To settle which pressure yields a mean nearest-neighbour distance of 2.8521 Å for Au (fcc), within 0.0040 Å, a series of r2SCAN calculations was run in GPAW. Because runs can only be performed at 0, 4, 8 and 16 GPa, the question comes down to choosing among these settings.

To begin with, a run at 0 GPa gives 2.9307 Å. It is known that pressure usually brings the atoms closer together. Since the value found so far is too high, the search shifts accordingly to 8 GPa, where the result is 2.8870 Å.

Fitting a straight line to the last two points puts the target near 14.4 GPa. At 16 GPa, the nearest setting available, the result is 2.8526 Å. The result of 2.8526 Å at 16 GPa lies within the tolerance, so the search stops here.